**Tuning the mean nearest-neighbour distance of BaSr2Ti3O9 (P4/mmm) by biaxial strain in the (100) plane**

The mean nearest-neighbour distance of BaSr2Ti3O9 (P4/mmm) is to reach 2.1333 Å, within 0.0005 Å, by choice of the biaxial strain in the (100) plane. Runs use rigid-ion Morse in LAMMPS. Runs are possible only at the following settings: -0.5, 0, +0.5 and +1 %.

First run at -0.5 %: 2.1242 Å. So far the result is too low, and because stretching a crystal usually moves its atoms apart, the search moves to +0.5 %: 2.1330 Å. This meets the target within the tolerance. The search ends after two runs.